### Looking through films that contain zinc for the target surface energy

Goal: find which of 14 films that contain zinc has a surface energy of 1.10 J/m², within 0.04 J/m². We calculate the surface energy one candidate at a time with MACE-MPA-0+D3(BJ) in MACE 0.3.16. The table lists the mean nearest-neighbour distance of every candidate, taken from earlier calculations.

```
candidate         crystal structure    film  mean nearest-neighbour distance (Å)
ZnPbO2(010)                  P2_1/m   5.5 Å                                 1.95
ZrZnO3(11-20)                   R3c   5.3 Å                                 1.97
ZnSe(110)               zinc blende   8.1 Å                                 2.42
Zn2NCl(010)                  Pna2_1   7.3 Å                                 2.00
Mg2ZnCdO4(11-20)               P3m1   8.3 Å                                 1.97
Mg3Zn2O5(110)                I4/mmm   4.2 Å                                 2.12
ZnCdTe2(010)                     Cm   4.4 Å                                 2.65
MgZnSeS(11-20)                 P3m1  10.1 Å                                 2.38
MgZn4O5(110)                 I4/mmm   6.4 Å                                 2.13
ZnCdO2(010)                      Cm   3.4 Å                                 1.94
ZnO(10-10)                 wurtzite   8.4 Å                                 1.93
Mg5ZnO6(010)                   Cmmm  19.0 Å                                 2.10
Zn2CdSe3(10-10)              P6_3mc  10.6 Å                                 2.47
MgZn3O4(010)                   Amm2   4.0 Å                                 1.96
```

The choice follows a trend from earlier results: in films that contain zinc, the mean nearest-neighbour distance and surface energy mostly move in opposite directions, so a larger mean nearest-neighbour distance points to a lower surface energy. ZrZnO3(11-20) goes first, with a surface energy of 1.40 J/m². Above target, so a larger mean nearest-neighbour distance is next: Mg5ZnO6(010) (2.10 Å) gives 1.17 J/m². A straight line through the last two results puts the target at a mean nearest-neighbour distance of about 2.14 Å. Of the candidates left, MgZn4O5(110) comes nearest (2.13 Å) and gives 1.11 J/m². That matches 1.10 J/m², and the search ends with this crystal after three runs.